Question: at which biaxial strain in the (110) plane does the volume per atom of Co3S4 (Fd-3m) reach 14.29 Å³, within 0.02 Å³? The answer is obtained from PET-MAD-S 1.6 calculations in UPET. Calculations are available only at -1.5, -0.75, 0, +0.75 and +1.5 %.

At 0 %, the calculation yields 14.09 Å³. The result is too low. The next setting, +0.75 %, was taken on the side indicated by the fact that stretching a crystal usually gives it more volume. It gave 14.20 Å³. A straight line through the last two results puts the target near +1.36 %. At +1.5 %, the nearest setting available, the value is 14.30 Å³. This satisfies the tolerance for the target value 14.29 Å³, and the search ends after three runs.